Using TASK in GPAW, we look through 11 crystals that contain phosphorus one by one for a band gap of 2.31 eV, within 0.04 eV. For the structures, we used geometries relaxed with PBEsol.

The following table lists the candidates together with their mean atomic mass, known beforehand.

| candidate | mean atomic mass (u) |
|---|---|
| NiP2 (C2/c) | 40.21 |
| Al3AsP2 (P3m1) | 36.30 |
| YPO4 (I4_1/amd) | 30.65 |
| GaP (wurtzite) | 50.35 |
| Al2GaAs2P (P3m1) | 50.75 |
| ZnSnP2 (I-42d) | 61.51 |
| Ga3SbP2 (I-4m2) | 65.48 |
| AlInAsP (Pmm2) | 61.92 |
| InP (zinc blende) | 72.90 |
| BaCd2P2 (P-3m1) | 84.82 |
| Ga3As2P (Imm2) | 65.00 |

Among crystals that contain phosphorus, a higher mean atomic mass has mostly gone with a smaller band gap in earlier results. We use this to choose the next candidate. Starting with Ga3As2P, the result is 2.10 eV. Too low, then, so we look for a lower mean atomic mass and pick AlInAsP (61.92 u). The result is 2.09 eV. The result for AlInAsP has moved away from the target, against the rule of thumb, so the mean atomic mass is clearly not all that counts. The search continues. Since the value is too low, a crystal with a lower mean atomic mass comes next. That is ZnSnP2, at 61.51 u, and it yields 1.85 eV. Against the rule of thumb, ZnSnP2 ends up further from the target. The mean atomic mass is therefore only part of the picture, and the search continues. Since the value is too low, a crystal with a lower mean atomic mass comes next. That is Al2GaAs2P, at 50.75 u, and it yields 2.28 eV. That matches the target of 2.31 eV, and the search stops after four runs.